Finding a target ionisation energy among sheets that contain bismuth

This part of the data set asks which of 15 sheets that contain bismuth has an ionisation energy of 5.320 eV, within 0.050 eV. The ionisation energy is calculated for one candidate at a time with r2SCAN in GPAW. Listed below is the band gap for each candidate, known from calculations carried out earlier.

| candidate | band gap (eV) |
|---|---|
| Bi2Se3 | 1.18 |
| SnBi2Te4 | 0.99 |
| BiAsTe2Se | 0.68 |
| Bi2Sb4Te3Se6 | 0.95 |
| BaBi2Te4 | 1.38 |
| Bi2S2O | 2.29 |
| MnBi2Se4 | 0.99 |
| BiBr3 | 3.35 |
| BiSbI6 | 2.58 |
| MnBi2Te4 | 1.06 |
| CdBi2Te4 | 1.07 |
| PbBi2Te4 | 1.32 |
| BiSb3Te3Se3 | 0.74 |
| Ge2Bi2S5 | 0.90 |
| BiSbTeSe2 | 1.11 |

Among sheets that contain bismuth, earlier results suggest that a larger band gap mostly goes with a higher ionisation energy. The search uses this to choose the next candidate.

For the first candidate, Bi2Sb4Te3Se6, the calculation gives 5.650 eV. That is above the target. The next candidate therefore has a smaller band gap: BiSb3Te3Se3, at 0.74 eV, which gives 5.340 eV. This crystal meets the target of 5.320 eV, which ends the search.